Effect of biaxial strain in the (0001) plane on the effective hole mass of CdGeO3 (R-3c)

Calculations with PBEsol, performed in CP2K 2026.2, are used to determine the biaxial strain in the (0001) plane at which CdGeO3 (R-3c) attains an effective hole mass of 2.178 mₑ, within 0.020 mₑ. The admissible settings for a run are limited to -2, -1, 0, +1 and +2 %.

The initial run is made at −2 % and gives 1.847 mₑ. The value from the first run was too low, and that run already used an extreme setting. So the search can only go one way. −1 % comes next and gives 1.926 mₑ. Drawing a straight line through the two latest results gives about +2.2 % for the target. The run is made at +2 %, the nearest available setting, and yields 2.182 mₑ. This result lies within the tolerance, and the search ended.